For GeSn5N8 (F-43m), runs with PBEsol in VASP 6.6.1 were used to locate the strain along [001] under uniaxial stress that gives a transverse strain of 0.49 % ± 0.10 %. Calculations are available only at the following settings: -3, -1.5, +1.5 and +3 %.

The search begins at +3 %, where the result is -0.89 %. As a crystal that is stretched in one direction usually shrinks across it, and the value obtained so far was too low, the search continued with -1.5 %. The result was 0.49 %. The result is close enough to 0.49 %, so no further runs are needed. The search took two runs.